### Lattice thermal conductivity at 300 K of BaF2 (fluorite) as a function of strain along [001] under uniaxial stress

PBEsol calculations with GPAW 26.7.0 locate the strain along [001] under uniaxial stress giving BaF2 (fluorite) a lattice thermal conductivity at 300 K of 6.7 W/(m K) (tolerance 0.1 W/(m K)). Calculations are available only at -2.4, -1.2, 0, +1.2 and +2.4 %.

The first run, at -2.4 %, gives 7.6 W/(m K).

The opening run at an extreme setting came out too high, which leaves settings on one side only. At 0 %, the value is 6.7 W/(m K).

This satisfies the tolerance, and the search is complete after two runs.